Among 13 crystals of space group Amm2 that contain phosphorus, we seek a crystal whose Young's modulus equals 113.36 GPa to within 8.00 GPa. Candidates are calculated one after the other with PET-OMat-S, using UPET. From earlier calculations, the formation energy of the candidates is as follows.

| candidate | formation energy (eV/atom) |
|---|---|
| Al2B2AsP3 | -0.20 |
| TaWMo2P4 | -0.66 |
| Hf2Ni8As3P | -0.56 |
| Hf2Ni8AsP3 | -0.71 |
| TaNb5P6 | -0.98 |
| Ti3Mn3InP | -0.26 |
| TaNb2P3 | -0.97 |
| TaReMoP3 | -0.59 |
| Al4AsP3 | -0.59 |
| Co5NiP3 | -0.51 |
| TaNb2WP4 | -0.82 |
| TaWMoP3 | -0.66 |
| Al2Ga2AsP3 | -0.49 |

In earlier results for crystals of space group Amm2 that contain phosphorus, the formation energy and the Young's modulus mostly move in opposite directions, a higher formation energy corresponding to a lower Young's modulus. This trend directs the search.

1. Hf2Ni8As3P is calculated first and gives 175.58 GPa.
2. Since the value is too high, the search moves to a higher formation energy and takes Al2Ga2AsP3 (-0.49 eV/atom), which yields 113.28 GPa.

This is the crystal that was looked for, and the search stops here.